Which of 8 crystals of space group P4/m that contain iodine has a volume per atom of 46.281 Å³, within 0.300 Å³? The volume per atom is calculated with PBE in GPAW 26.7.0, one candidate at a time.

Each candidate is listed below with its known mean atomic mass.

| candidate | mean atomic mass (u) |
|---|---|
| Na2LiSbI6 | 93.6 |
| Cs2SnPbI6 | 135.3 |
| Cs2GePbI6 | 130.7 |
| KNa2SbI6 | 96.8 |
| Cs2CdSnI6 | 125.8 |
| Na2CuSbI6 | 99.3 |
| Cs2GeSnI6 | 121.9 |
| Rb2CdSnI6 | 116.3 |

The choice follows a trend seen in earlier results for crystals of space group P4/m that contain iodine. Those with a higher mean atomic mass mostly have a larger volume per atom. We start with Rb2CdSnI6. The calculated volume per atom is 44.602 Å³. This is too low. So a crystal with a higher mean atomic mass is next: Cs2GeSnI6, with a mean atomic mass of 121.9 u. It gives 46.167 Å³. The crystal matches the target within the tolerance. The search ends.